Calculations with PET-MAD-S 1.6 in UPET are used to find which of 11 crystals of space group R3 has a transverse speed of sound of 3.13 km/s to within 0.08 km/s, treating one candidate at a time. For all candidates, the mean atomic mass is available beforehand, as listed below.

```
candidate      mean atomic mass (u)
Ag3SI                         96.51
Al3Pd4Pb                      89.23
Pd4Sb4TeSe3                  106.44
AlGa2InS6                     47.36
LuAlGa2S6                     53.38
Ag3SBr                        87.11
Cd2SiGeO6                     42.15
Al3Pd4Sn                      78.17
Ga7As3P4                      59.77
Sr2Al3Ge3PbH3                 57.02
Ag3SCl                        78.22
```

Among crystals of space group R3, earlier results indicate that a higher mean atomic mass mostly goes with a lower transverse speed of sound. The search uses this as a guide.

The first calculation concerns AlGa2InS6. Its transverse speed of sound comes out at 2.74 km/s. As the value is too low, a candidate with a lower mean atomic mass is selected, namely Cd2SiGeO6, with 42.15 u. Its result is 3.16 km/s. This satisfies the tolerance, so the crystal is the one sought. The search required two runs in total.